### The pressure that gives KZnF3 (cubic perovskite) a chosen minimum direct gap

At what pressure does KZnF3 (cubic perovskite) have a minimum direct gap of 7.563 eV, within 0.050 eV? r2SCAN runs in VASP are used to find out. The available settings are 0, 3, 6 and 12 GPa, and nothing in between can be run.

Starting at 0 GPa yields 6.560 eV. Run one took an extreme setting and fell short. Settings on one side are all that is left. Trying 6 GPa gives 7.096 eV.

Drawing a straight line through the last two results puts the target at about 11.2 GPa. The run at 12 GPa, the nearest setting, gives 7.541 eV. That meets the target: 12 GPa, with 7.541 eV, after three runs.